# Looking for the biaxial strain in the (010) plane that gives CaZn3O4 (Amm2) the wanted volume per atom

At which biaxial strain in the (010) plane does the volume per atom of CaZn3O4 (Amm2) come to 12.87 Å³, give or take 0.02 Å³? We answer this with LDA runs in SIESTA 5.4.2. The available settings are limited to -2, -1, 0 and +1 %, and the answer must be sought among these.

We started at 0 % and got 12.96 Å³.

The value so far is too high. Since stretching a crystal usually gives it more volume, the next run uses -2 %, which gives 12.75 Å³.

Drawing a straight line through the last two points puts the target near -0.9 %. So next is -1 %: 12.86 Å³.

Close enough to 12.87 Å³, so we're done.